This entry looks for the biaxial strain in the (001) plane at which MgZn2 (C2/c) has a mean nearest-neighbour distance of 2.7561 Å, within 0.0010 Å. The runs use PET-OMAD-S in UPET. Only 0, +0.5, +1 and +1.5 % can be used as settings.

Starting at 0 % gives a value of 2.7492 Å. So far the result is too low. Since stretching a crystal usually moves its atoms apart, the search moves to +1 %. The value there is 2.7638 Å.

A straight line through the last two runs reaches the target at about +0.47 %. The nearest available setting is +0.5 %. It gives 2.7568 Å. This is within the tolerance of the target. The search ends.